Using the unnamed code with r2SCAN, candidates from 9 crystals of space group P2_1/c that contain sulfur are calculated one by one until the volume per atom matches 20.70 Å³ within 0.50 Å³.

The mean atomic mass of each candidate is already known and is listed below:

| candidate | mean atomic mass (u) |
|---|---|
| Li2SO4 | 15.71 |
| Ag2SO3 | 49.30 |
| TaInSe2S2 | 86.31 |
| SrSnS2 | 67.61 |
| FeAsS | 54.28 |
| ZrS2 | 51.78 |
| HfS2 | 80.87 |
| BaSnS2 | 80.04 |
| NbVS4 | 45.35 |

Earlier results for crystals of space group P2_1/c that contain sulfur show that those with a higher mean atomic mass mostly have a larger volume per atom, and this guides the choice. The first candidate is BaSnS2, with a volume per atom of 29.66 Å³. The result is too high, so the search moves to a lower mean atomic mass. For NbVS4, with 45.35 u, the value is 18.69 Å³. A straight line through the last two results puts the target at a mean atomic mass of about 51.71 u. Among the candidates left, ZrS2 comes nearest (51.78 u), and it gives 20.71 Å³. Here the search ends, since this is the crystal we wanted.